Volume per atom of LuAuSi (P-6m2) as a function of strain along [0001] under uniaxial stress

The aim is to find the strain along [0001] under uniaxial stress at which the volume per atom of LuAuSi (P-6m2) reaches 18.87 Å³, within 0.01 Å³. Calculations with PBEsol in SIESTA 5.4.2 are used to answer this. Runs can be carried out at 0, +0.75, +1.5 and +2.25 %, and at no other settings.

For the first run, at 0 %, the value obtained is 18.60 Å³. Given that stretching a crystal usually gives it more volume, and that the present value is too low, the setting +0.75 % follows. Its result is 18.69 Å³.

From a straight line through the latest two points, the target is expected at about +2.25 %. The next run therefore uses +2.25 %, the closest available setting, and yields 18.86 Å³. This lies within the tolerance, and the search ends.